I search for the pressure that gives CrCoBr4 (Cmmm) a maximum atomic spin moment of 2.845 μB (tolerance 0.010 μB), calculating with PBEsol in FLEUR MaX-R8.1. I can only run the calculations at 0, 2, 4 and 6 GPa.

Run 1, at 0 GPa, gives 3.051 μB. With the first run at an end of the range and its value too high, only settings on one side remain. I tried 4 GPa and got 2.910 μB.

A straight line through the last two runs reaches the target at about 5.8 GPa. The nearest available setting is 6 GPa, which gives 2.839 μB. That is inside the tolerance, and I need no further runs.